For HfSnO4 (Pmma), the biaxial strain in the (100) plane is varied until the band gap comes within 0.020 eV of 3.777 eV. All runs use r2SCAN in VASP. The settings that can be computed are -4.5, -3, -1.5 and 0 %.

At 0 %, the first result is 3.533 eV. The search began at the end of the range. That first value was too low. So the remaining settings all lie on one side. Next comes −3 %, which gives 3.770 eV. This lies close enough to the target of 3.777 eV. The search stops after two runs.